At which pressure does the volume per atom of SnO2 (rutile) reach 12.167 Å³, within 0.020 Å³? Calculations with PET-OMAD-S in UPET answer this. The available settings are 0, 1.5, 3 and 6 GPa, and no other values can be run.

We start at 1.5 GPa. The result is 12.081 Å³. It is known that pressure lowers the volume per atom. Since the value so far is too low, this points the search toward 0 GPa, and that setting gives 12.180 Å³. That result is close enough to 12.167 Å³, and the search stops after two runs.